The goal is the biaxial strain in the (100) plane that brings the mean nearest-neighbour distance of Si3Ge3N8 (Cc) to 1.7505 Å, with a tolerance of 0.0008 Å. The runs use PET-OMAD-S in UPET. For this question, the workflow performs runs at -1, 0, +1 and +2 % and at no intermediate setting.

We start at 0 % and obtain 1.7567 Å. Because stretching a crystal usually moves its atoms apart, a result that is too high points to -1 % as the next setting. That run gives 1.7507 Å. The target of 1.7505 Å is met within the tolerance, so no further run is needed.